For GaCuO2 (P6_3/mmc), the biaxial strain in the (0001) plane is varied until the volume per atom is within 0.020 Å³ of 10.865 Å³. All runs use PET-OMAD-S in UPET. No runs are provided outside the set -1.5, -1, -0.5 and 0 %.

A first calculation at 0 % gives 10.909 Å³. Value so far: too high. Physically, stretching a crystal usually gives it more volume. The search therefore moves to -0.5 %, with the result 10.824 Å³. Result: no setting within the tolerance. Neighbouring settings -0.5 % and 0 % give values on either side of 10.865 Å³. The nearer one is -0.5 %, at 10.824 Å³. Interpolating linearly, 10.865 Å³ would be reached at about -0.26 %.